## Matching a wanted elastic constant C12 within crystals of space group P-3m1

Among 14 crystals of space group P-3m1, we search for one whose elastic constant C12 is 123 GPa within 6 GPa. The candidates are calculated one by one with PET-OMAD-S, using UPET. The candidates and their volume per atom, as known from earlier calculations, are these:

| candidate | volume per atom (Å³) |
|---|---|
| Ti3CN2 | 9.5 |
| Ti3Mo3P4C2 | 13.0 |
| ReW2O9 | 13.6 |
| Hf4Mo2CN5 | 10.9 |
| Si2Ge | 20.8 |
| Cu5PdSn6 | 18.5 |
| Na2InCl3 | 24.7 |
| Sc3Si2Cl | 19.7 |
| Y3Si2Cl | 23.7 |
| Nb2BiSbS4 | 20.8 |
| Ti2VC3 | 9.5 |
| CuAu2Sn3 | 21.0 |
| HfMo3N4 | 10.2 |
| CaAl2Ga2 | 21.8 |

In crystals of space group P-3m1, as earlier results show, the elastic constant C12 mostly decreases as the volume per atom becomes larger. This served as our guide in the search.

The first candidate is Si2Ge, and its elastic constant C12 comes out as 50 GPa. Too low, so we move to a smaller volume per atom. The candidate ReW2O9 has 13.6 Å³ and gives 120 GPa. This crystal is the one the search was after. Finding it took two runs in total.